Which of 12 films with (11-20) faces that contain selenium has a minimum direct gap of 1.3 eV, within 0.1 eV? To answer this, we calculated the minimum direct gap of the candidates one at a time, with PBEsol in VASP.

Earlier calculations have already given the mean nearest-neighbour distance for every candidate, and these values are collected in the following table.

| candidate | crystal structure | film | mean nearest-neighbour distance (Å) |
|---|---|---|---|
| ScTlSe2(11-20) | R-3m | 3.9 Å | 2.698 |
| MgZnSe2(11-20) | P3m1 | 10.2 Å | 2.445 |
| Mg3Hg2SeS4(11-20) | R3m | 6.2 Å | 2.441 |
| NaSbTeSe(11-20) | R3m | 6.3 Å | 2.765 |
| Pb2TeSe(11-20) | R-3m | 4.4 Å | 2.871 |
| SnPbSe2(11-20) | R-3m | 4.3 Å | 2.758 |
| ZnCd3Se2S2(11-20) | R3m | 10.3 Å | 2.461 |
| La2SeO2(11-20) | P-3m1 | 8.1 Å | 2.433 |
| ZnCd2Te2Se(11-20) | P3m1 | 4.4 Å | 2.573 |
| Cd2SeS(11-20) | P3m1 | 4.2 Å | 2.482 |
| Zn4CdSe5(11-20) | R3m | 6.1 Å | 2.419 |
| Sn2TeSe(11-20) | R-3m | 8.7 Å | 2.823 |

For films with (11-20) faces that contain selenium, previous results indicate that the minimum direct gap tends to be smaller where the mean nearest-neighbour distance is larger, and the choice of the next candidate followed this trend. A first calculation, for La2SeO2(11-20), yielded a minimum direct gap of 2.3 eV. This is too high, so we turned next to a crystal with a larger mean nearest-neighbour distance, namely ScTlSe2(11-20), whose mean nearest-neighbour distance is 2.698 Å. It gave 2.0 eV. The result was too high. We therefore chose a candidate with a larger mean nearest-neighbour distance, Pb2TeSe(11-20) with 2.871 Å, and obtained 1.3 eV. The calculation for Pb2TeSe(11-20) gave 1.3 eV, which satisfies the target of 1.3 eV. In total the search took three runs.